### Search among crystals of space group Pmm2 that contain oxygen for a specified effective electron mass

Among 11 crystals of space group Pmm2 that contain oxygen, a crystal with an effective electron mass of 0.754 mₑ (tolerance 0.030 mₑ) is sought. Candidates are calculated one after the other with LAK using VASP 6.6.1.

The band gap of each candidate is known from earlier calculations and is listed in the following table.

| candidate | band gap (eV) |
|---|---|
| ScTaPb2O6 | 3.1 |
| ZrHfGe2O6 | 1.8 |
| KScSn2O6 | 2.5 |
| KScHf2O6 | 4.2 |
| ZrHfSn2O6 | 1.8 |
| CaHf2PbO6 | 3.9 |
| BaSn2PbO6 | 1.9 |
| KScZr2O6 | 4.1 |
| MgZn3O4 | 1.9 |
| ZrHfPb2O6 | 2.8 |
| BaHf2PbO6 | 4.1 |

Earlier results for crystals of space group Pmm2 that contain oxygen show that a larger band gap mostly goes with a larger effective electron mass. This is used to guide the choice of candidates. The search is begun with BaHf2PbO6, for which 0.892 mₑ is obtained. The value exceeds the target. Next, CaHf2PbO6 is chosen for its smaller band gap (3.9 eV), and 0.857 mₑ is obtained. By a straight line through the last two points, the target lies near a band gap of 3.3 eV. ScTaPb2O6, with 3.1 eV, comes closest and gives 0.359 mₑ. On the basis of the results obtained and the rule by which the search was guided, the wanted crystal is expected to have a band gap between 3.1 eV and 3.9 eV. No untried candidate falls within this range, and the search is therefore closed without a match. The closest result, 0.857 mₑ, was obtained for CaHf2PbO6.